**How the share of Sn replaced by Pb is chosen to give Ge2Sn3C (I-4m2) a wanted density of states near the Fermi level**

At which share of Sn replaced by Pb does the density of states near the Fermi level of Ge2Sn3C (I-4m2) come to 0.178 states/eV per atom, within 0.005 states/eV per atom? This is found out here by a series of calculations with PBEsol, carried out in VASP. For this question, the settings at which runs can be carried out are 0, 16.7, 66.7, 83.3 and 100 %, and no others.

The search is started at 83.3 %, where 0.268 states/eV per atom is obtained. This value is too high. From a single run it cannot be told in which direction to go, so a second run is made at 16.7 %. It gives 0.207 states/eV per atom. Since the last step was in the right direction but too short, the next run is made at 0 %, further along. It gives 0.181 states/eV per atom. This is within the tolerance, so the search is complete.

The runs are collected in the following table in the order in which they were carried out.

```
share replaced (%)  DOS within 0.4 eV of the Fermi level (states/eV per atom)
83.3                                                                    0.268
16.7                                                                    0.207
0                                                                       0.181
```